The aim was to find the biaxial strain in the (001) plane at which the volume per atom of Ti2NiPtSi4 (Pm) reached 15.123 Å³, within 0.020 Å³. This was done with PBE calculations in VASP 6.6.1. The calculations were restricted to the settings -1.6, -0.8, 0, +0.8 and +1.6 %, and no other values were accessible.

A first run was made at -0.8 % and gave 14.762 Å³.

Because stretching a crystal usually gives it more volume, and the value obtained so far was too low, the appropriate next setting was +0.8 %. It gave 14.997 Å³.

A linear estimate from the last two runs put the target at about +1.66 %, so the next run was made at the nearest available setting, +1.6 %. It gave 15.124 Å³.

That value was close enough to 15.123 Å³, and no further runs were made. In total the search took three runs.